Target: an effective electron mass of 0.616 mₑ, within 0.020 mₑ. The candidates are 16 crystals that contain oxygen. Their effective electron mass is calculated one by one with PBE+D3(BJ) in VASP 6.6.1. Before these calculations, the structures had been relaxed with PBEsol. The band gap of every candidate is known from earlier calculations. It is listed below.

```
candidate          band gap (eV)
SiGe2SnO8 (Imm2)            1.77
Mg2GeSnO6 (Cm)              0.35
CdSn5O6 (Cm)                0.46
MgZnO2 (Cm)                 1.97
Li3AlGa2SO5 (P1)            3.19
Si3GeO8 (C2)                4.62
Ag8SO3 (F-43m)              0.42
Si3GeO8 (P3)                4.71
BiSbO4 (P2_1/c)             1.59
MgZn2CdO4 (R3m)             0.57
Si3GeO8 (C2/m)              3.91
SiGe3O8 (P2/m)              2.15
La4AlGa3O12 (R-3)           4.24
InGaZnO4 (R3m)              1.27
Ca5CdO6 (Cm)                2.44
ZnHgSeSO8 (Pm)              1.86
```

Earlier results cover crystals that contain oxygen. In them, a larger effective electron mass usually accompanies a larger band gap. That trend guides which candidate comes next.

A first calculation for SiGe2SnO8 gives 0.254 mₑ. Too low. The next pick is Si3GeO8 (C2), whose band gap is larger, at 4.62 eV. The result is 0.605 mₑ. It matches the target of 0.616 mₑ. The search stops after two runs.